Exercise: which of 9 crystals that contain nitrogen has a mean nearest-neighbour distance of 2.10 Å, within 0.02 Å? The mean nearest-neighbour distance is calculated with optB88-vdW in VASP, one candidate at a time. For every candidate we already know the mean atomic mass. The table gives it.

| candidate | structure | mean atomic mass (u) |
|---|---|---|
| AlBN2 | P-4m2 | 16 |
| Ga2PN | P3m1 | 46 |
| Al4PN3 | P-43m | 23 |
| YN | P6_3/mmc | 51 |
| SrZn2N2 | P2/m | 49 |
| YScGaN3 | P3m1 | 41 |
| Sn2NCl | R-3m | 72 |
| InBN2 | Cm | 38 |
| NbVN2 | P-6m2 | 43 |

For crystals that contain nitrogen, earlier results link the two properties: a higher mean atomic mass mostly comes with a larger mean nearest-neighbour distance. This tells us which candidate to try.

The first candidate is AlBN2. Its mean nearest-neighbour distance comes out as 1.70 Å.

We are too low. A crystal with a higher mean atomic mass should help. InBN2 has 38 u and gives 1.74 Å.

The value is below the target. The next candidate should have a higher mean atomic mass. We take YN, whose mean atomic mass is 51 u. The result is 2.32 Å.

Fit a straight line to the last two results. The target then lies at a mean atomic mass of roughly 46 u. So we take Ga2PN, whose mean atomic mass is 46 u. It gives 2.09 Å.

This is the crystal sought. We found it after four runs.